Which strain along [0001] under uniaxial stress gives Ti4AlCoN2 (P-6m2) a mean nearest-neighbour distance of 2.215 Å, within 0.001 Å? We address this with PET-OMAD-S calculations in UPET 0.3.1. Calculations are available only at -3, -1.5, 0, +1.5 and +3 %.

Our first run uses 0 % and returns 2.212 Å. The current result is too low. It is known that stretching a crystal usually moves its atoms apart. This points to +3 %, which yields 2.227 Å.

The target lies between the results at 0 % and +3 %, so the next run is at +1.5 %, between the two. It gives 2.219 Å. Between 0 % and +1.5 %, two neighbouring settings, the result passes the target of 2.215 Å. Both results lie outside the tolerance. With 2.212 Å, 0 % is the closer of the two. The target would be reached at roughly +0.6 % on a straight line.

The runs described above are collected below in the order performed.

| strain (%) | mean nearest-neighbour distance (Å) |
|---|---|
| 0 | 2.212 |
| 3 | 2.227 |
| 1.5 | 2.219 |